Finding the pressure at which Ni3Cu3Sn2 (R-3m) reaches a target lattice parameter a

The task is to find the pressure at which Ni3Cu3Sn2 (R-3m) has a lattice parameter a of 4.125 Å, to within 0.004 Å. Calculations with PBEsol, performed in the unnamed code, provide the answer. The setup permits calculations at 0, 2.5, 5, 7.5 and 10 GPa, and no other values can be chosen.

A first calculation is made at 0 GPa. The result is 4.179 Å. It is known that pressure usually shortens the lattice parameters. With the present value too high, the search therefore continues with 2.5 GPa, and the result is 4.159 Å. A straight line through the last two runs reaches the target at about 6.7 GPa. The nearest available setting is 7.5 GPa, which gives 4.123 Å. With this value the target of 4.125 Å is met within the tolerance, and the search is finished.